We ask what biaxial strain in the (0001) plane brings the volume per atom of HgZnTe2 (R3m) to 31.02 Å³, allowing a deviation of 0.07 Å³. The answer is sought through calculations with PET-OMAD-S in UPET 0.3.1. It should be kept in mind that the available settings are restricted to -2, -1, 0, +1 and +2 %, and no calculation can be performed between or beyond them.

A first calculation at 0 % yields 31.22 Å³.

It is known that stretching a crystal usually gives it more volume. With the current value too high, this fixes the side on which the search must continue, and the run with -1 % returned 30.86 Å³.

Although the results for -1 % and 0 %, which are neighbours among the available settings, bracket 31.02 Å³, neither falls within the tolerance, and the search closes without success. The closer result belongs to -1 %, at 30.86 Å³, and a linear interpolation places the target at roughly -0.6 %.